Among 13 crystals that contain antimony, a crystal is sought whose minimum direct gap equals 1.6 eV, within 0.1 eV. Each candidate is calculated in turn with rev-vdW-DF2 in VASP 6.6.1. Earlier calculations give the mean nearest-neighbour distance of each candidate, as listed below.

```
candidate        structure  mean nearest-neighbour distance (Å)
Bi4Sb2Se3            P-3m1                               3.0005
ScPtSb        half-Heusler                               2.7530
Sb2O3                 Pmmn                               2.0430
SbSI                  Pnma                               2.7250
GeSb2Te3Se              Pm                               2.9257
Bi3SbTe6                Pm                               3.0881
SbSeI                 Pnma                               2.8337
B3SbN2                P31m                               1.6021
Bi3SbTeSe3S2            Cm                               2.8576
GeSnSb8S14            P2/m                               2.7073
ScNiSb        half-Heusler                               2.6329
Ge2BiSb3Te8             Pm                               2.9840
YGeSb3Te7             P3m1                               3.0155
```

Among crystals that contain antimony, a larger mean nearest-neighbour distance has mostly gone with a smaller minimum direct gap in earlier results. The choice of candidate follows this.

The first candidate is SbSeI, with a calculated minimum direct gap of 1.3 eV.

Since the result falls short of the target, the next candidate is GeSnSb8S14, with a smaller mean nearest-neighbour distance of 2.7073 Å. Its result is 0.3 eV.

Contrary to the rule of thumb, GeSnSb8S14 gives a value further from the target, which shows that the mean nearest-neighbour distance is not the only factor. Further candidates are calculated. A smaller mean nearest-neighbour distance is needed after this low result, and B3SbN2, at 1.6021 Å, is calculated next, giving 1.7 eV.

This crystal is therefore the one sought, and the search ends.